Screening crystals of three elements for a target effective electron mass

The goal is an effective electron mass of 0.30 mₑ, to within 0.02 mₑ, among 14 crystals of three elements. Candidates are calculated one after another with PBEsol in Quantum ESPRESSO 7.5. Earlier calculations give the following minimum direct gaps for the candidates.

```
candidate,minimum direct gap (eV)
Ga2In3P5 (I-4m2),0.841
TaCuO3 (Cmcm),1.280
GaIn3P4 (Amm2),0.541
Al2GaAs3 (P3m1),1.053
NaLiO (P4/nmm),3.344
TiAlAu (half-Heusler),0.758
Ca3AsI3 (Pm-3m),1.179
ScInO3 (R3m),2.311
SrZrO3 (I4/mcm),3.742
Al3InO6 (C2/m),3.353
Mg5TeSe4 (I-4m2),1.974
Zn8TeSe7 (R3m),0.367
MgZnO2 (Pmc2_1),2.054
ZrGeO4 (Pmma),2.642
```

In earlier results for crystals of three elements, minimum direct gaps and effective electron masses mostly rise together: a larger minimum direct gap, a larger effective electron mass. The selection follows this trend.

We start with Mg5TeSe4 and obtain 0.19 mₑ.

Too low, so next comes a crystal with a larger minimum direct gap: ScInO3, at 2.311 eV. It gives 0.30 mₑ.

It meets the target 0.30 mₑ, and the search ends with this crystal.